This section searches 10 point defects in crystals that contain tin for a crystal with a change in volume per atom of -2.74 %, allowing a deviation of 0.20 %. Calculations with GFN1-xTB in tblite 0.8.0 are carried out for one candidate after another.

From earlier calculations, the distance to the site's neighbours is known for every candidate. The values are shown below.

| candidate | crystal structure | defect | mean distance to neighbours (Å) |
|---|---|---|---|
| SiGeSn | P3m1 | B-doped, cell of 36 atoms | 2.22 |
| Si2GeSn | R3m | B-doped, cell of 28 atoms | 2.22 |
| Si5GeSn4 | Cm | 25% Sb | 2.65 |
| Ge9Sn | R3m | P-doped, cell of 30 atoms | 2.53 |
| SiGe4Sn3 | P-43m | 25% P | 2.53 |
| Si4Sn | R-3m | P-doped, cell of 30 atoms | 2.43 |
| Si3Ge2Sn | P3m1 | B-doped, cell of 24 atoms | 2.20 |
| Si3Ge6Sn | Cm | B-doped, cell of 30 atoms | 2.16 |
| Si2Ge5Sn | P3m1 | B-doped, cell of 32 atoms | 2.20 |
| Si4Ge3Sn | Cm | Sb-doped, cell of 32 atoms | 2.64 |

The choice is guided by earlier results for point defects in crystals that contain tin, in which a larger distance to the site's neighbours was mostly accompanied by a larger change in volume per atom. The calculation for P-doped Si4Sn, the first candidate, gives -1.03 %. Because the last result is too high, the search moves to a crystal with a smaller distance to the site's neighbours, namely B-doped SiGeSn (2.22 Å). The result is -2.65 %. This crystal meets the target of -2.74 % within the tolerance, and the search ends after two runs.